The question is at which pressure the mean nearest-neighbour distance of TiSiSn2O8 (P3m1) reaches 1.7322 Å, within 0.0010 Å. Calculations with PBEsol in the unnamed plane-wave code answer it. No runs can be made at settings other than 0, 1, 2, 3 and 4 GPa.

The first setting is 4 GPa. It yields 1.7173 Å.

The current value is too low. It is known that pressure usually brings the atoms closer together. The next setting is chosen on that basis. The run uses 3 GPa. It gives 1.7221 Å.

By a straight line through the last two points, the target lies near 0.9 GPa. 1 GPa is the nearest setting available. It yields 1.7322 Å.

This lies within the tolerance. The search ends after three runs.